Out of 11 crystals of space group I4_1/amd, which one has a density of 6.59 g/cm³, within 0.10 g/cm³? We calculate density one candidate at a time with r2SCAN+rVV10 in VASP.

For guidance, this is the known mean atomic mass of each candidate:

\begin{tabular}{lr}
\hline
candidate & mean atomic mass (u) \\
\hline
LiInO2 & 38.44 \\
IrO2 & 74.74 \\
CsReO4 & 63.85 \\
In & 114.82 \\
LaVO4 & 42.31 \\
Ge & 72.63 \\
Sn & 118.71 \\
LiAlO2 & 16.48 \\
LiGaO2 & 27.17 \\
BiO2 & 80.33 \\
NiO2 & 30.23 \\
\hline
\end{tabular}

Earlier results for crystals of space group I4_1/amd show that those with a higher mean atomic mass mostly have a higher density. We can use that to guide the choice.

First up is LaVO4: 4.67 g/cm³. This is too low. A crystal with a higher mean atomic mass is next. This is BiO2, with a mean atomic mass of 80.33 u. It gives 7.64 g/cm³. The linear estimate from the last two results says mean atomic mass should be about 66.89 u. We take CsReO4, with 63.85 u, the closest left, and get 5.14 g/cm³. A linear estimate from the last two runs points to a mean atomic mass of around 73.41 u. So next is Ge, at 72.63 u, and the result is 6.55 g/cm³. That matches the target of 6.59 g/cm³ within the tolerance, so this crystal is the one we wanted.